Setting the volume per atom of ScAl4InN6 (Cm) by biaxial strain in the (001) plane

The aim here is to find the biaxial strain in the (001) plane at which ScAl4InN6 (Cm) has a volume per atom of 11.55 Å³, give or take 0.03 Å³. Each run uses CHGNet 0.3.0+D3(BJ) in the chgnet package. Runs can be done only at -3, -1.5, 0, +1.5 and +3 %, and at no other settings.

Run one is at 0 % and comes out at 11.70 Å³. -3 % comes next, because the value is too high and stretching a crystal usually gives it more volume. This run gives 11.37 Å³. A linear estimate from the last two runs points to about -1.4 %. The closest setting we can use is -1.5 %, and it gives 11.53 Å³. This result is within tolerance, and the search is done.